Which of 11 crystals of space group P4/mmm had a maximum zone-centre phonon frequency without LO shift of 749 cm⁻¹, within 9 cm⁻¹? The maximum zone-centre phonon frequency without LO shift was calculated for one candidate at a time with PET-OMat-S in UPET. For each candidate, the volume per atom was known from previous calculations. These values are collected in the following table.

| candidate | volume per atom (Å³) |
|---|---|
| Al2CoRu | 12.655 |
| K2SnPbBr6 | 41.399 |
| La2ZnAg | 27.302 |
| K3BaSe2Cl | 40.290 |
| TiAlAg2 | 16.940 |
| Pd4SiGe | 16.307 |
| PtW2Si5 | 14.309 |
| Al5Ni4Pt | 12.557 |
| Ti2Al12WMo | 15.415 |
| Ti2AlRh | 15.634 |
| La2TiRuO6 | 12.485 |

For crystals of space group P4/mmm, earlier results suggested that a larger volume per atom usually meant a lower maximum zone-centre phonon frequency without LO shift, so the search followed that lead.

First came Al2CoRu, and its maximum zone-centre phonon frequency without LO shift turned out to be 365 cm⁻¹. Too low, and the search moved to a smaller volume per atom, choosing La2TiRuO6 (12.485 Å³), which gave 754 cm⁻¹. With that result, the search had found its crystal after two runs.